Calculations with PBEsol, performed with VASP 6.6.1, are used to establish at which biaxial strain in the (111) plane the mean nearest-neighbour distance of SrO (rock salt) comes to 2.5553 Å within 0.0010 Å. The settings open to calculation are restricted to -1, -0.5, 0, +0.5 and +1 %.

The starting point is +1 %, for which 2.5784 Å is found. Because the current result is too high and stretching a crystal usually moves its atoms apart, the search proceeds to +0.5 %. The value found there is 2.5727 Å. A straight line through the last two runs reaches the target at about -1.03 %. The nearest available setting is -1 %, which gives 2.5559 Å. The tolerance is thereby met, and no further runs are needed.